Finding the pressure that gives ZnCu (CsCl type) a target shortest interatomic distance

This brief looks for the pressure at which ZnCu (CsCl type) has a shortest interatomic distance of 2.301 Å, to within 0.010 Å. The calculations use r2SCAN and are run with the unnamed plane-wave code. For reference, the available settings are -2, -1, 0, 3, 7, 15, 30, 50, 75 and 100 GPa, and no others.

The search starts at 0 GPa, with a result of 2.528 Å.

It is known that pressure usually brings the atoms closer together. With the current value too high, the next setting to try is 3 GPa, which yields 2.510 Å.

A linear estimate based on the two most recent runs points to about 37.8 GPa. Running at the nearest setting, 30 GPa, gives 2.402 Å.

The last two points define a straight line that meets the target at about 55.3 GPa. At 50 GPa, the closest available setting, the value is 2.351 Å.

A straight line through the last two runs reaches the target at about 69.6 GPa. The nearest available setting is 75 GPa, which gives 2.302 Å.

This lies within the tolerance, so the search ends after five runs.